I looked for a crystal among 11 crystals of space group P-42m with a minimum direct gap of 0.495 eV, give or take 0.100 eV. Each candidate was calculated in turn with r2SCAN in VASP 6.6.1. The formation energy of each candidate is already known from earlier calculations, and I list it in the table below.

```
candidate  formation energy (eV/atom)
In4SbAsP2                       −0.31
HfTi3O8                         −3.40
ZrHf3S8                         −1.55
Ga4SbAs2P                       −0.37
HfSn3O8                         −2.26
HfGe3O8                         −2.17
Ga4SbAsP2                       −0.37
CaCdSn6S8                       −0.42
Si14GePb                         0.10
Al4SbAsP2                       −0.54
ZrHf2GeO8                       −3.38
```

In earlier results for crystals of space group P-42m, the minimum direct gap is mostly smaller when the formation energy is higher. This trend guides the choice.

The search starts at HfTi3O8, whose minimum direct gap is 2.962 eV.

Too high. I moved to ZrHf3S8, whose formation energy is higher at −1.55 eV/atom, and got 1.241 eV.

The linear estimate from the last two points gives a formation energy of about −0.75 eV/atom. Of the remaining crystals, Al4SbAsP2 comes closest at −0.54 eV/atom, with 0.890 eV.

That is too high, so next is a crystal with a higher formation energy: Ga4SbAs2P, with −0.37 eV/atom. It gives 0.527 eV.

This crystal fits the target within the tolerance, and I stopped the search after four runs.